NaAuC2N2 (R-3): determination of the pressure required for a specified lattice parameter a

The aim is to establish, by r2SCAN calculations in VASP 6.6.1, the pressure at which the lattice parameter a of NaAuC2N2 (R-3) equals 5.890 Å to within 0.030 Å. Runs are limited to 0, 2.5, 5, 7.5 and 10 GPa, and no intermediate settings are available.

Starting at 0 GPa, the value obtained is 6.476 Å. The value so far is too high. Since pressure usually shortens the lattice parameters, the next setting is 2.5 GPa, on the side this indicates. It gives 6.197 Å. A straight line through the last two runs reaches the target at about 5.3 GPa. The nearest available setting is 5 GPa, which gives 6.024 Å. Drawing a straight line through the two most recent results puts the target near 6.9 GPa. At 7.5 GPa, the closest available setting, the result is 5.897 Å. That lies within tolerance, and no further runs are needed.